Selecting a crystal with a set minimum direct gap from crystals of two elements

The search covers 12 crystals of two elements and looks for a minimum direct gap of 2.86 eV within 0.10 eV. Each candidate is calculated in turn with BLYP in SIESTA. Crystal structures come from a prior relaxation with PBEsol. The following table gives the mean atomic mass of every candidate, known in advance.

\begin{tabular}{lrr}
\hline
candidate & structure & mean atomic mass (u) \\
\hline
Al4C3 & R-3m & 20.57 \\
SiSn & R3m & 73.40 \\
TiO2 & I4\_1/amd & 26.62 \\
SiC & P6\_3mc & 20.05 \\
Ga2O3 & R-3c & 37.49 \\
RhF3 & R-3c & 39.98 \\
Ga2O3 & R3m & 37.49 \\
ZnTe & wurtzite & 96.49 \\
Ga2O3 & C2/m & 37.49 \\
Si3N4 & P6\_3/m & 20.04 \\
Sc2O3 & P-3m1 & 27.58 \\
SiC & R3m & 20.05 \\
\hline
\end{tabular}

For crystals of two elements, the minimum direct gap is mostly smaller where the mean atomic mass is higher, according to earlier results. The next candidate is chosen on this basis.

1. First, SiC (R3m) is calculated. Its minimum direct gap is 3.55 eV.
2. Too high. A candidate with a higher mean atomic mass is next, Ga2O3 (R-3c) (37.49 u), which gives 2.90 eV.

This crystal is the match, found after two runs.